**Tuning the density of states near the Fermi level of BaSr (Cmmm) through the thickness of a film with (010) faces**

At which thickness of a film with (010) faces does the density of states near the Fermi level of BaSr (Cmmm) come to 1.187 states/eV per atom, within 0.002 states/eV per atom? This question is answered here with PBEsol calculations in VASP 6.6.1. Only the settings 6.7, 10.1, 13.4 and 16.8 Å were available for the runs.

The search begins at 6.7 Å, where the result is 1.385 states/eV per atom. Run one used an end setting and came out too high. That leaves settings on one side only. Next is 10.1 Å, which gives 1.194 states/eV per atom. The last step went in the right direction but not far enough, so the next run was made further on at 16.8 Å, which gives 1.173 states/eV per atom. As the target is somewhere between the results at 10.1 Å and 16.8 Å, a run at 13.4 Å, between the two, was made next, and the result is 1.188 states/eV per atom. This is close enough to the target of 1.187 states/eV per atom, so the search ended after four runs.